Which thickness of a hydrogen-capped film with (10-11) faces gives C (R-3) a band gap of 3.789 eV, within 0.040 eV? Runs with HSE06@PBE in GPAW 26.7.0 settle it. The crystal structures were relaxed beforehand with PBEsol. Runs are possible only at the following settings: 4, 7.1, 10.3 and 13.4 Å.

The search starts at 7.1 Å, with a result of 3.968 eV. Too high. One point gives no direction, so the next run is at 4 Å, with 4.488 eV. That step made things worse. At 10.3 Å, on the opposite side, the result is 3.801 eV. This meets the target of 3.789 eV within the tolerance, and the search ends after three runs.